## Determination of the pressure that gives BaTiO3 (R3m) the required transverse speed of sound

At which pressure does BaTiO3 (R3m) attain a transverse speed of sound of 4.1 km/s, within a tolerance of 0.2 km/s? Calculations with PET-OMAD-S in UPET 0.3.1 are used to answer this. Runs can be carried out at 0, 4, 8 and 16 GPa only.

The first run, at 0 GPa, gives 3.0 km/s.

At the extreme setting used first, the computed value is too low. The remaining settings lie on a single side, and 4 GPa is taken next. It gives 3.3 km/s.

On a linear estimate from the last two runs, the target lies near 14.7 GPa. The closest setting available is 16 GPa, and the result there is 4.6 km/s.

From the last two points, a linear estimate puts the target at roughly 11.4 GPa. Using 8 GPa, the nearest available setting, the calculation gives 3.7 km/s.

The workflow reports no setting within the tolerance. The target of 4.1 km/s falls between the results for the adjacent settings 8 GPa and 16 GPa. The smaller deviation occurs at 8 GPa, which gives 3.7 km/s, and a straight-line interpolation between the two results reaches the target at about 11.6 GPa.